### The strain along [0001] under uniaxial stress needed for a given electron mean free path at 300 K of Ta2C (CdI2 type)

The aim is an electron mean free path at 300 K of 17.28 nm for Ta2C (CdI2 type), within 0.09 nm, by changing the strain along [0001] under uniaxial stress. Each setting was calculated with r2SCAN, using the unnamed code. One thing to be aware of is that the setting cannot be varied freely. Runs are possible at 0, +1, +2 and +3 % and at no other values.

Starting at 0 %, the value is 17.57 nm. Starting at an extreme setting has a useful consequence here: the value was too high, so every remaining candidate lies on the same side. The next run used +1 % and returned 17.28 nm. Since this is within the tolerance, the search is finished, with two runs in total.